# Finding the share of In replaced by Al that gives InN (wurtzite) a target lattice parameter c

For InN (wurtzite), we search for the share of In replaced by Al that gives a lattice parameter c of 5.100 Å within 0.030 Å, using PBE in Quantum ESPRESSO. Runs exist only at the following settings: 0, 33.3, 50, 83.3 and 100 %.

The first run, at 33.3 %, gives 5.496 Å. The result exceeds the target. To learn which way to move, we add a run at 50 % and get 5.385 Å. Drawing a straight line through the last two results, we expect the target at about 93 %. The run at 100 %, the nearest option, yields 5.024 Å. A linear estimate from the last two runs puts the target near 89 %. We run at 83.3 %, the closest setting available, and obtain 5.150 Å. Between 83.3 % and 100 % the result passes the target of 5.100 Å, but both values stay outside the tolerance and no further setting is available. The best result is 5.150 Å, at 83.3 %. A straight line through the two results reaches the target at about 90 %.